**Si11Ge5 (Pm): density as controlled by biaxial strain in the (010) plane**

Using PET-OMAD-S in UPET 0.3.1, the biaxial strain in the (010) plane was adjusted from run to run to bring the density of Si11Ge5 (Pm) to 3.408 g/cm³, within 0.009 g/cm³. The available settings are limited to -2, -1, 0, +1 and +2 %.

Run 1 is at 0 % and gives 3.359 g/cm³. The value so far is too low. Since stretching a crystal usually lowers its density, the next run used -1 %, which gave 3.403 g/cm³. As this is close enough to the target of 3.408 g/cm³, no further runs were needed.